The density of NbW3C2N2 (Pmm2) depends on the biaxial strain in the (001) plane. Which biaxial strain in the (001) plane gives 13.37 g/cm³, within 0.04 g/cm³? r2SCAN calculations in VASP are used to find out. Runs are available only at -2, -1, 0, +1 and +2 %.

The first run is at 0 %. It gives 13.75 g/cm³.

The value so far is too high. Since stretching a crystal usually lowers its density, the next setting is +1 %. It gives 13.55 g/cm³.

The last two runs, joined by a straight line, point to about +1.9 %. The closest available setting is +2 %, which gives 13.35 g/cm³.

This meets the target of 13.37 g/cm³. No further runs.